# Finding the strain along [100] under uniaxial stress that gives BaPO3 (P2_1/c) a set volume per atom

Using PBE in SIESTA, we searched for the strain along [100] under uniaxial stress giving a volume per atom of 17.87 Å³ for BaPO3 (P2_1/c), to within 0.01 Å³. Only the settings -1.5, 0, +1.5 and +3 % were accessible to the calculations.

At 0 %, the first result was 17.95 Å³.

The result so far was too high. It is known that stretching a crystal usually gives it more volume, so -1.5 % was chosen next and gave 17.87 Å³. The value was within the tolerance, which ended the search.